Here's the question: at which share of Sn replaced by Nb does the lattice parameter c of SnSeS (C2/m) reach 6.4711 Å, to within 0.0009 Å? We answer it with PBE+D3(BJ) calculations in VASP. Our options for the calculation are 0, 8.33, 12.5 and 25 %. Any answer has to be one of these.

Our first run is at 0 %, and it returns 6.4893 Å. Look at where we started: an end of the range, and the value was already too high. Only one direction is left, so we go to 8.33 %, which gives 6.4738 Å. Right direction, but not far enough yet. Next is 12.5 %, further along, with 6.4694 Å. No available setting works. The target of 6.4711 Å lies between the results for 8.33 % and 12.5 %, two neighbouring settings, yet both miss the tolerance. Of the two, 12.5 % is closest with 6.4694 Å. Drawing a line between them, we would hit the target near 10.9 %.